To find where the change in volume per atom of AgAsSe2 (R-3m) equals −1.365 % within 0.100 %, we vary the pressure and calculate each setting with r2SCAN in the unnamed plane-wave code. We compute this quantity only at 0.5, 1, 1.5 and 2 GPa.

The search begins at 2 GPa, which yields −2.586 %. Because the first run sits at an extreme setting and its value falls short of the target, every remaining candidate lies on one side. The next run uses 1.5 GPa and yields −1.972 %. A straight line through the last two runs reaches the target at about 1.01 GPa. The nearest available setting, 1 GPa, gives −1.335 %. This result lies within the tolerance, and the search ends.